Finding the pressure at which Na6CdSn2 (C2/m) reaches a set lattice parameter a

The aim is the pressure at which the lattice parameter a of Na6CdSn2 (C2/m) comes to 9.78 Å, within 0.04 Å. The runs use PET-OMat-S in UPET 0.3.1. The accessible settings are limited to 0, 2, 4 and 6 GPa.

A first calculation at 0 GPa returns 10.49 Å. The value so far is too high. Since pressure usually shortens the lattice parameters, the next run uses 2 GPa, which gives 10.03 Å. Drawing a straight line through the last two points puts the target near 3.1 GPa. At 4 GPa, the nearest available setting, the value is 9.78 Å. That result meets the target of 9.78 Å within the tolerance. The search stops after three runs.